Finding among sheets that contain tellurium a crystal with a given electron affinity

The target is an electron affinity of 3.745 eV, within 0.030 eV, and the candidates are 13 sheets that contain tellurium. Calculations with HSE06@PBE in GPAW are run for one candidate after another. Before these calculations, the structures had been relaxed with a different method, r2SCAN+rVV10. For each candidate, the band gap is already known from previous calculations and is listed below.

| candidate | form | band gap (eV) |
|---|---|---|
| PbPTe3 | 2 layers | 1.5 |
| GeSnBi4Te8 | single layer | 1.0 |
| GeBiSbTe4 | 2 layers | 0.9 |
| Ge2TeSe | 2 layers | 1.2 |
| W2Te3S | single layer | 1.5 |
| BiSb5Te6Se3 | single layer | 1.1 |
| MoTe4Br | 2 layers | 1.4 |
| GeSnSb4Te8 | 2 layers | 0.7 |
| SnBiSbTe4 | 2 layers | 0.7 |
| WMoTe3Se | 2 layers | 1.4 |
| Sn2TeSe | 2 layers | 1.2 |
| WTe2 | 3 layers | 1.3 |
| MoTe2 | 4 layers | 1.2 |

In earlier results for sheets that contain tellurium, the electron affinity mostly falls as the band gap rises, so that a larger band gap goes with a smaller electron affinity. The candidates are chosen accordingly.

For the first candidate, GeBiSbTe4, the calculation gives 4.016 eV. The result is above the target. The search therefore moves to a crystal with a larger band gap, BiSb5Te6Se3 (1.1 eV), which gives 4.147 eV. The calculation for BiSb5Te6Se3 did not follow the rule of thumb and moved away from the target. This means the band gap does not account for everything, and further candidates are tried. To bring the value down, the next candidate should have a larger band gap. The choice is MoTe4Br, at 1.4 eV, which gives 3.752 eV. The search is complete after three runs, because this crystal matches the target within the tolerance.